This record follows a search through 9 crystals that contain sulfur for a density of 6.54 g/cm³, within 0.10 g/cm³. Each candidate is calculated in turn with rev-vdW-DF2, using VASP 6.6.1.

For all candidates the mean atomic mass is already known. It is listed here.

```
candidate           mean atomic mass (u)
PbTe3S (Cm)                          124
Bi5SbTe8S (Cm)                       148
ZrSnS4 (P3m1)                         56
BePbSeS (P3m1)                        82
HS (rock salt)                        17
HgS (wurtzite)                       116
Ti3Te2Se2S2 (C2/m)                    69
Sn2Sb2Te4S (P-3m1)                   114
Ge4SnSeS4 (R3m)                       62
```

We rely on a trend seen in earlier results for crystals that contain sulfur. Those with a higher mean atomic mass mostly have a higher density. First we calculate Sn2Sb2Te4S, which gives 6.14 g/cm³. Too low. Moving to a higher mean atomic mass, the search takes PbTe3S, at 124 u, which returns 6.52 g/cm³. So this is the crystal that was looked for, and no further candidates need to be checked.